# On the choice of biaxial strain in the (001) plane for a given volume per atom of NbSi2 (I4/mmm)

The aim is to find the biaxial strain in the (001) plane at which the volume per atom of NbSi2 (I4/mmm) reaches 14.147 Å³, within 0.020 Å³. This is determined by a series of LDA calculations in GPAW 26.7.0. Calculations are available only at the following settings: -0.5, 0, +0.5 and +1 %.

The search begins at +1 %, where the result is 14.470 Å³. So far the value is too high. It is known that stretching a crystal usually gives it more volume. The search therefore moves to 0 %, and the result is 14.253 Å³.

A straight line through the last two results reaches the target at about -0.49 %. The nearest available setting, -0.5 %, gives 14.147 Å³. The target of 14.147 Å³ is thereby met within the tolerance, and the search stops here.

The table that follows lists each of the runs described above, ordered as they were performed.

```
strain (%)  volume per atom (Å³)
1                         14.470
0                         14.253
-0.5                      14.147
```